### Strain along [010] under uniaxial stress and the transverse strain of TaNb3C2N2 (Cm): locating a target value

The task is to find the strain along [010] under uniaxial stress at which TaNb3C2N2 (Cm) has a transverse strain of 0.534 %. A deviation of 0.090 % is allowed. Each run is a calculation with PET-OMat-S, done in UPET 0.3.1. Calculations are available only at -2, -1, +1 and +2 %.

The first run is at -2 %. It gives 0.959 %. We have a value that is too high. It is known that a crystal that is stretched in one direction usually shrinks across it. This points to +1 % as the next setting. That run gives -0.332 %. A linear estimate from the last two runs gives about -1.0 %. The nearest available setting is -1 %. There we get 0.543 %. That is within the tolerance, and no further run is needed.